The aim was to find the biaxial strain in the (0001) plane for which the density of HfTi4CN4 (R3m) equals 7.449 g/cm³ within 0.010 g/cm³. All runs used PBEsol in VASP 6.6.1. Calculations are available only at the following settings: -2.25, -1.5, -0.75 and 0 %.

The search started at 0 % with a result of 7.372 g/cm³.

It is known that stretching a crystal usually lowers its density. As the value so far was too low, the search moved to −0.75 %, where the result was 7.443 g/cm³.

The result is within the tolerance, so no further runs were required.